Calculations with r2SCAN, performed in GPAW, are used to find the pressure that brings the effective hole mass of KI (rock salt) to 0.95 mₑ within 0.01 mₑ. The settings accessible to the calculations are restricted to 0, 1.5, 3 and 4.5 GPa.

At 0 GPa, a value of 1.10 mₑ is obtained. Since the value at the extreme setting used first was too high, the search was continued on the only remaining side, with 3 GPa. A value of 0.87 mₑ was obtained.

The last two runs define a straight line that meets the target near 2.0 GPa. The closest setting that can be used is 1.5 GPa, which gives 0.96 mₑ. This result meets the target within the tolerance. The search was accordingly concluded, three runs having been made in all.